At which strain along [111] under uniaxial stress does SiC (rock salt) have a volume per atom of 8.64 Å³, within 0.01 Å³? To be answered by PBE calculations in VASP 6.6.1. Runs are available only at 0, +1.2, +2.4 and +3.6 %.

Start at 0 %. Result: 8.35 Å³.

Value so far is too low. Since stretching a crystal usually gives it more volume, the next setting is +2.4 %, which gives 8.54 Å³.

From a linear fit to the last two runs, target near +3.7 %. Closest setting +3.6 % gives 8.64 Å³.

The result is close enough to 8.64 Å³. Search ends.